I look for the strain along [100] under uniaxial stress at which the band gap of Sr2HfTiO6 (Amm2) comes to 2.863 eV, within 0.020 eV, using r2SCAN in GPAW 26.7.0. I could only run the calculations at -2.4, -1.2, 0, +1.2 and +2.4 %.

The first run, at 0 %, gives 2.962 eV. Too high so far. Since a single run does not fix the direction, I run at -2.4 % as well and get 3.130 eV. A straight line through the last two runs reaches the target at about +1.4 %. The nearest available setting is +1.2 %, which gives 2.872 eV. This falls within the tolerance, so I ended the search.

Here is the complete set of runs, in the sequence in which I performed them.

| strain (%) | band gap (eV) |
|---|---|
| 0 | 2.962 |
| -2.4 | 3.130 |
| 1.2 | 2.872 |